For Al2Ni (CdI2 type), which biaxial strain in the (0001) plane gives a density of 4.571 g/cm³, to within 0.005 g/cm³? Calculations with PBEsol, run in GPAW 26.7.0, will tell us. Calculations can only be run at the following settings: 0, +0.5, +1 and +1.5 %.

We start at 0 %, which gives 4.606 g/cm³. Our value is too high. It is known that stretching a crystal usually lowers its density, so the search continues with +0.5 %. This gives 4.569 g/cm³. That is within the tolerance, so the search finishes after two runs.